## Density of ZrHf2TiS8 (P-42m) as a function of pressure, and where it meets the target

Using PBE in CP2K, I looked for the pressure that brings the density of ZrHf2TiS8 (P-42m) to 5.58 g/cm³, to within 0.02 g/cm³. Keep in mind that we can run it at 0, 2.5, 5, 7.5 and 10 GPa, and at no other setting.

The first run, at 10 GPa, gave 5.65 g/cm³.

The value so far is too high. Since pressure raises the density, the next setting belongs on the side that corrects this, so I tried 7.5 GPa, which gives 5.54 g/cm³.

The closest result comes from 7.5 GPa, at 5.54 g/cm³, and it still lies outside the tolerance. The target of 5.58 g/cm³ sits between the results for 7.5 GPa and 10 GPa, two neighbouring settings, and a straight line between those results would reach it at about 8.4 GPa.